The band gap of Li3Bi (I4/mmm) is to be brought to 0.702 eV, with a tolerance of 0.020 eV, by varying the share of Bi replaced by Sb. All values are obtained from PBEsol calculations in VASP 6.6.1. Calculations can be carried out at the following settings only: 0, 33.3, 66.7 and 100 %.

The first run, at 66.7 %, gives 0.584 eV.

A value below the target is obtained, and a second point is needed to see the trend. At 100 %, the result is 0.700 eV.

This value is accepted, as it lies within the tolerance of the target.